Electron affinity as a selection criterion for sheets that contain sulfur

Problem: from 9 sheets that contain sulfur, find a crystal with an electron affinity of 4.2 eV (tolerance 0.1 eV). The electron affinity is computed with HSE03 in VASP 6.6.1 for one candidate at a time. The crystal structures were relaxed beforehand with PBE. The table below gives the band gap of every candidate, taken from earlier calculations.

```
candidate   band gap (eV)
HfSn3SeS7             1.3
Ga7InSe5S3            2.4
Zr2Se3S               1.5
ZrHfTiS6              1.5
MoS2                  2.0
TiSn2S6               1.2
CrCoS2Br2             1.2
Mo2SeS3               1.9
ZrSn2S6               1.6
```

For sheets that contain sulfur, earlier results suggest that a larger band gap usually comes with a smaller electron affinity, so the choice follows that trend. For HfSn3SeS7, chosen first, the result is 5.8 eV. The value is too high. Moving to a larger band gap, we calculate MoS2, whose band gap is 2.0 eV, and obtain 4.3 eV. With a result this close to 4.2 eV, this crystal is the one looked for, and the search is complete.